# Selecting one of the crystals that contain aluminium by its minimum direct gap

To find a minimum direct gap of 1.704 eV, within 0.100 eV, among 15 crystals that contain aluminium, I ran r2SCAN calculations in VASP for one candidate after another. The mean nearest-neighbour distance of each candidate is known from earlier calculations and is listed below.

| candidate | mean nearest-neighbour distance (Å) |
|---|---|
| LaYAl2O6 (P4/mmm) | 2.0095 |
| LaAlBi2O6 (Pmn2_1) | 1.9764 |
| AlAgSe2 (P-4m2) | 2.4712 |
| Al5InN6 (Cm) | 1.9039 |
| Al2GaN3 (Immm) | 2.0252 |
| ZrAl2PbO6 (R32) | 1.9724 |
| LuAlO3 (Cm) | 1.9241 |
| Al4AsP3 (Pmm2) | 2.3796 |
| Y3Al3Ga2N8 (Pm) | 1.9617 |
| Sc3Al3WO12 (R3) | 1.9035 |
| YAl5N6 (P4/mmm) | 1.9675 |
| ScAlCO (R-3m) | 1.9899 |
| Ba2TaAlO6 (P4/mmm) | 2.1341 |
| Al2GaP3 (Imm2) | 2.3662 |
| TiMnAlPt (F-43m) | 2.6053 |

Earlier results for crystals that contain aluminium show that those with a larger mean nearest-neighbour distance mostly have a smaller minimum direct gap, and this is used to guide the choice of candidates. The calculation for Al2GaP3, the first candidate, gives 2.226 eV. The value is too high. Moving to a larger mean nearest-neighbour distance, the next candidate was AlAgSe2, with 2.4712 Å, and it gave 1.305 eV. Draw a straight line through the last two points. It reaches the target at a mean nearest-neighbour distance of roughly 2.4257 Å. Al4AsP3, at 2.3796 Å, is the closest match left. It gives 1.792 eV. This crystal is accordingly the one that was being looked for, and no further candidates need to be examined.